At which biaxial strain in the (0001) plane does the mean nearest-neighbour distance of Li2TaNbO6 (R3) reach 1.9495 Å, within 0.0020 Å? I answer this question with calculations using SevenNet-l3i5+D3(BJ) in SevenNet 0.13.0. Calculations are available only at the following settings: -2, -1, 0, +1 and +2 %.

A first calculation at 0 % yields 1.9394 Å.

The search has so far produced a value that is too low. As stretching a crystal usually moves its atoms apart, the setting to try next is +1 %. Its result is 1.9466 Å.

I continued in the same direction, to +2 %, since the previous step had not gone far enough. The result there is 1.9543 Å.

The search ends without a setting that satisfies the tolerance. I find the target of 1.9495 Å enclosed by the results of the neighbouring settings +1 % and +2 %, yet both miss it by too much. The closest result is 1.9466 Å, for +1 %. Interpolating linearly between the two, I estimate that the target would be reached at about +1.4 %.